### The pressure at which NaN3 (R-3m) reaches a target mean nearest-neighbour distance

The aim was to find the pressure that brings the mean nearest-neighbour distance of NaN3 (R-3m) to 1.486 Å, within 0.003 Å. The calculations used r2SCAN in GPAW 26.7.0. The accessible settings are restricted to 0, 2.5, 5, 7.5 and 10 GPa.

The initial run at 0 GPa resulted in 1.502 Å. So far the result is too high. It is known that pressure usually brings the atoms closer together. The search therefore moves to 2.5 GPa. There the value is 1.484 Å. This meets the tolerance. In total, the search required two runs. An interpolation between the runs places the exact value of 1.486 Å at about 2.22 GPa.